At which pressure does the density of SiGe (C2/c) reach 3.941 g/cm³, within 0.005 g/cm³? Calculations with MACE-MPA-0 in MACE answer this. Runs are available only at 0, 0.5, 1, 1.5 and 2 GPa.

At 0 GPa, the first result is 3.848 g/cm³. So far the value was too low. The next setting, 0.5 GPa, lies on the side indicated by the fact that pressure raises the density. Its result was 3.872 g/cm³. A linear estimate from the last two results puts the target near 1.94 GPa. The closest setting is 2 GPa, which gives 3.940 g/cm³. With 3.940 g/cm³ at 2 GPa, the target of 3.941 g/cm³ is met after three runs.